Calculations with the unnamed code at the PBEsol level are used to find the biaxial strain in the (0001) plane at which AlInAsP (R3m) has a mean nearest-neighbour distance of 2.482 Å ± 0.001 Å. No runs are provided outside the set 0, +1, +2 and +3 %.

At 0 %, the first calculation yields 2.470 Å. +2 % is chosen next. The value so far is too low, and stretching a crystal usually moves its atoms apart. The run with +2 % gives 2.482 Å. This is within the tolerance, and the search ends.